The search concerns which of 11 crystals of space group P-4m2 has an effective hole mass of 1.46 mₑ to within 0.05 mₑ. Candidates are evaluated one by one using r2SCAN in VASP 6.6.1. The crystal structures were not relaxed in these calculations but taken from a prior relaxation with PBE. Earlier calculations provide the minimum direct gap of every candidate, and these values are collected below.

```
candidate	minimum direct gap (eV)
ScAlN2	3.4
YTaO4	3.2
ScTaO4	3.3
Zr2TiGeO8	1.7
YNbO4	2.5
Zr2HfTiSe8	0.4
InAlN2	1.4
Cd2TeS	0.9
Zr2HfTiS8	0.6
NbBiO4	1.2
GaAlN2	3.1
```

The choice of candidates is guided by earlier results for crystals of space group P-4m2, in which those with a larger minimum direct gap mostly show a larger effective hole mass.

The first candidate, InAlN2, yields an effective hole mass of 0.39 mₑ. As the result is too low, ScAlN2 is calculated next, its minimum direct gap of 3.4 eV being larger. It yields 1.92 mₑ. A straight line through the last two results places the target at a minimum direct gap of about 2.8 eV. Of the remaining candidates, YNbO4 (2.5 eV) lies closest and gives 1.45 mₑ. The target of 1.46 mₑ is met by YNbO4, for which 1.45 mₑ is obtained after three runs.